Shear strain between [001] and [110] as a means of setting the minimum direct gap of MgSe (zinc blende)

Using GPAW at the PBEsol+D3(BJ) level, we search for the shear strain between [001] and [110] at which the minimum direct gap of MgSe (zinc blende) equals 2.540 eV within 0.006 eV. Calculations could be carried out only at 0, +1.12, +2.25 and +3.38 %.

The search starts at 0 % and returns 2.663 eV. A result that is too high at the outermost setting leaves only one direction open. The subsequent run therefore used +1.12 %, for which the value was 2.625 eV. A straight line through the last two runs reaches the target at approximately +3.6 %. The nearest available setting, +3.38 %, gives 2.539 eV. The result agrees with the target of 2.540 eV within the tolerance, which concludes the search.

The table below lists each of the runs discussed, in the order of execution.

| strain (%) | minimum direct gap (eV) |
|---|---|
| 0 | 2.663 |
| 1.12 | 2.625 |
| 3.38 | 2.539 |